The target is a maximum zone-centre phonon frequency without LO shift of 245.07 cm⁻¹, with a tolerance of 20.00 cm⁻¹. There are 10 crystals of space group P-6m2 to choose from. We calculate them one at a time, with PET-OMat-S in UPET 0.3.1.

Here is a table of the volume per atom for all candidates. The values come from earlier calculations.

```
candidate	volume per atom (Å³)
InCu2Ag3	16.961
Mn3Pt2Re3	13.593
Nb5C2N3	11.379
Ta2NbCN2	11.194
In2AgAuSn2	24.323
Al9CdCoMo	16.747
NiPd2PtGe2	14.753
Ti6GaSn	17.273
Al3Rh	15.537
In3BrCl2	34.839
```

For crystals of space group P-6m2, a larger volume per atom mostly goes with a lower maximum zone-centre phonon frequency without LO shift. Earlier results show this. It helps us pick the next candidate. We start with InCu2Ag3. The calculation gives 193.29 cm⁻¹. The result is below what we want. We turn to NiPd2PtGe2, which has a smaller volume per atom of 14.753 Å³. Its calculation gives 256.69 cm⁻¹. That is a match. The crystal meets the target of 245.07 cm⁻¹, and the search ends after two runs.